**Controlling the density of PbBi6Te10 (R-3m) by biaxial strain in the (0001) plane**

Calculations with PBE+D3(BJ) in Quantum ESPRESSO 7.5 serve to find the biaxial strain in the (0001) plane that brings the density of PbBi6Te10 (R-3m) to 8.09 g/cm³, to within 0.01 g/cm³. Calculations are available only at -2.25, -1.5, -0.75 and 0 %, so the answer must be chosen from these settings.

The search begins at 0 % with a value of 7.98 g/cm³. It is known that stretching a crystal usually lowers its density. The present value is too low, so the search moves to -0.75 % and obtains 8.04 g/cm³. A straight line through the two latest results gives about -1.38 % for the target. The nearest available setting, -1.5 %, yields 8.09 g/cm³. The result is within the tolerance, which ends the search after three runs.